At which share of Y replaced by Sc does the lattice parameter a of YCu (CsCl type) come to 3.458 Å, within 0.010 Å? We answer this with PET-MAD-S 1.6 calculations in UPET 0.3.1. Calculations are available only at 0, 25, 50, 75 and 100 %.

A first run at 25 % returns 3.411 Å. With the value too low and only one point available, the direction is unclear. A second run at 50 % gives 3.356 Å.

A straight line through the two most recent points meets the target near 4 %. The run at 0 %, the nearest possible setting, yields 3.464 Å. This value falls within the tolerance, and no further runs are needed.

The runs described above are listed below in the order in which they were made.

```
share replaced (%)	a (Å)
25	3.411
50	3.356
0	3.464
```